Using VASP 6.6.1 with AM05, we go through 9 crystals of space group R32, one at a time, to find a mean nearest-neighbour distance of 2.6029 Å within 0.0200 Å. We already have the mean atomic mass for all candidates, as listed below.

| candidate | mean atomic mass (u) |
|---|---|
| SrLa2TiO6 | 50.9 |
| SrTiBi2O6 | 64.9 |
| SrTiFe2O6 | 34.3 |
| W5Mo3 | 150.9 |
| SrTiIn2O6 | 46.1 |
| Ta2NbN3 | 82.8 |
| TaNb2N3 | 68.1 |
| Nb3W5 | 149.7 |
| SrSc2TiO6 | 32.1 |

In earlier results for crystals of space group R32, mean atomic mass and mean nearest-neighbour distance mostly rise together: a higher mean atomic mass tends to mean a larger mean nearest-neighbour distance. The first candidate is SrSc2TiO6, with a mean nearest-neighbour distance of 1.9601 Å. Too low. We move to Nb3W5, whose mean atomic mass is higher at 149.7 u, and get 2.6167 Å. This is close enough, so the search ends with this crystal after two runs.